We searched among 8 point defects in crystals that contain tellurium for one with a change in volume per atom of −2.209 %, within 0.200 %, calculating the change in volume per atom with PBEsol in VASP for one candidate at a time. The candidates and their distance to the site's neighbours, taken from earlier calculations, are summarised in the following table.

```
candidate    crystal structure                      defect  mean distance to neighbours (Å)
Mg2Cd2HgTe5                R3m                    16.7% Sb                            3.020
PdPtTe4                  P-3m1   S-doped, cell of 24 atoms                            2.480
RbMo3Te3                P6_3/m   K-doped, cell of 28 atoms                            3.678
Cd2HgTeS2                 P3m1   P-doped, cell of 24 atoms                            2.464
Mg4Te2SeS                 Amm2   N-doped, cell of 32 atoms                            2.033
TiTeO                     P3m1  Sb-doped, cell of 27 atoms                            2.560
ZnTe                    P6_422                    8.33% As                            2.428
SnTe                 rock salt  Cu-doped, cell of 32 atoms                            2.946
```

Earlier results for point defects in crystals that contain tellurium show that those with a larger distance to the site's neighbours mostly also have a larger change in volume per atom, and this trend guided the choice among the candidates.

The search started with Cu-doped SnTe, whose change in volume per atom comes out as −0.572 %. As the value lies above the target, the search continued with S-doped PdPtTe4, which has a smaller distance to the site's neighbours of 2.480 Å and gives −1.491 %. A straight line through the last two results puts the target at a distance to the site's neighbours of about 2.116 Å. Of those left, N-doped Mg4Te2SeS comes nearest (2.033 Å), and it gives −3.736 %. Going by a linear estimate through the last two results, the target lies at a distance to the site's neighbours near 2.337 Å. Among the remaining crystals, ZnTe with 8.33% As is closest with 2.428 Å, and it gives −2.205 %. With agreement within the tolerance, this crystal is the one sought, found after four runs.